# Finding the strain along [1-100] under uniaxial stress that gives AlN (wurtzite) a chosen maximum zone-centre phonon frequency without LO shift

We look for the strain along [1-100] under uniaxial stress that brings the maximum zone-centre phonon frequency without LO shift of AlN (wurtzite) to 715.51 cm⁻¹ within 0.90 cm⁻¹, using PBEsol in VASP. Only -3, -1.5, 0, +1.5 and +3 % are available as settings for the runs.

At +3 %, the first calculation yields 706.74 cm⁻¹. The run at the extreme setting returns a value below the target. This leaves settings on one side only, and the next candidate there is 0 %. It yields 715.28 cm⁻¹. This matches the target 715.51 cm⁻¹ within the tolerance, so no further run is needed. The search uses two runs.